# Which share of As replaced by Sb gives the wanted lattice parameter c for AlInAsP (P3m1)

To find the share of As replaced by Sb that gives AlInAsP (P3m1) a lattice parameter c of 6.767 Å (within 0.020 Å), I ran VASP with LDA at several settings. The calculations can only be done at 0, 33.3, 66.7 and 100 %, so those are the values to pick from.

The starting point was 0 %, which gave 6.680 Å.

My first run was at an end of the range. The value came out too low. That leaves settings on one side only, so I moved to 66.7 %. It gives 6.882 Å.

A linear estimate from the last two runs puts the target near 29 %. I used 33.3 %, the closest setting available. The result was 6.776 Å.

This lies within the tolerance of the target. The search took three runs.

The table below lists every run in order.

| share replaced (%) | c (Å) |
|---|---|
| 0 | 6.680 |
| 66.7 | 6.882 |
| 33.3 | 6.776 |